Choosing the strain along [110] under uniaxial stress for a target electronic permittivity in Be2C (antifluorite)

We want to know at what strain along [110] under uniaxial stress the electronic permittivity of Be2C (antifluorite) comes to 7.095, give or take 0.006. To find out, we run PBEsol in VASP. The available settings are -1.5, 0, +1.5 and +3 %. Nothing in between can be computed.

We start at 0 % and get 7.003. Since the value is too low and one run gives no direction, we try +3 % next, which gives 7.095. This is within the tolerance of the target, so the search stops here.